Biaxial strain in the (0001) plane and the volume per atom of CuS (P6_3mc)

At which biaxial strain in the (0001) plane does the volume per atom of CuS (P6_3mc) reach 16.874 Å³, within 0.040 Å³? Calculations with r2SCAN in the unnamed code answer this. We can compute results at -2.4, -1.2, 0, +1.2 and +2.4 %, and at no other setting.

We start at 0 %. The result is 17.245 Å³. The current result is too high. Because stretching a crystal usually gives it more volume, the search turned to −1.2 %, which gave 17.043 Å³. A linear estimate from the last two runs points to about −2.2 %. We run the closest setting, −2.4 %, and get 16.856 Å³. The result lies within the tolerance. No further runs are needed.